# InP (CsCl type): choice of uniaxial strain along y for a target volume per atom

This entry looks for the uniaxial strain along y at which InP (CsCl type) has a volume per atom of 19.55 Å³, within 0.05 Å³. The runs use PBEsol in the unnamed plane-wave code. No setting other than 0, +1.17, +2.37 and +3.41 % is open for a run.

The first run, at 0 %, gives 19.44 Å³.

The last result was too low. The choice of the next setting follows from the fact that stretching a crystal usually gives it more volume. That setting is +2.37 %. It yields 19.91 Å³.

Between 0 % and +2.37 % the value crosses the target. +1.17 % is chosen from that interval. The result there is 19.67 Å³.

The target of 19.55 Å³ is bracketed by 0 % and +1.17 %. These are adjacent settings. Neither result lies within the tolerance. 0 % gives the closest value, 19.44 Å³. On a straight line between the two, the target is reached at about +0.6 %.